### Searching crystals of space group P-3m1 that contain oxygen for a given elastic constant C44

Out of 11 crystals of space group P-3m1 that contain oxygen, we want the one with an elastic constant C44 of 52.73 GPa, give or take 4.00 GPa. Each candidate gets its own r2SCAN run in the unnamed code.

First, the formation energy of each candidate. These come from earlier calculations.

```
candidate   formation energy (eV/atom)
Ba3ZrSn2O9                       −2.86
Ba3ZrPb2O9                       −2.48
Ba3ZrHf2O9                       −3.64
K3NaSe2O8                        −1.54
CsScMo2O8                        −2.60
Ba3ZrTi2O9                       −3.47
ScGa2InO6                        −2.47
La2O3                            −3.69
LaScAl2O6                        −3.36
ScAlCu2O4                        −2.37
LaLuAl2O6                        −3.39
```

Earlier results for crystals of space group P-3m1 that contain oxygen show a pattern. Those with a higher formation energy mostly have a lower elastic constant C44. We use that to pick the next candidate.

First candidate: ScGa2InO6. Result: 107.79 GPa. That's above the target. We go for a higher formation energy: K3NaSe2O8, with −1.54 eV/atom. Result: 16.82 GPa. Below target. Next is ScAlCu2O4, whose formation energy is lower, at −2.37 eV/atom. We get 29.03 GPa. Here is where the search stands after three runs. Going by the results and the rule that guided us, the crystal we want should have a formation energy between −2.47 eV/atom and −2.37 eV/atom. No candidate left to try sits in that window. The closest result was for ScAlCu2O4, with 29.03 GPa.